# The strain along [0001] under uniaxial stress at which Si3Ge2Sn (P3m1) reaches a given volume per atom

At what strain along [0001] under uniaxial stress does the volume per atom of Si3Ge2Sn (P3m1) come to 24.10 Å³, within 0.01 Å³? This is answered by calculations with GFN1-xTB, carried out in tblite 0.8.0. The settings covered by the runs are -1, -0.5, 0, +0.5 and +1 %. No other settings can be checked with this data.

The first run, at -0.5 %, gives 24.06 Å³. The value so far is too low. Since stretching a crystal usually gives it more volume, the next run uses 0 %, which gives 24.12 Å³. The search ends without a match. Of the available settings, -0.5 % and 0 % are neighbours, and their results fall on either side of 24.10 Å³. Neither lies within the tolerance. The nearer one is 0 %, at 24.12 Å³. Interpolating linearly between them gives about -0.17 % for the target.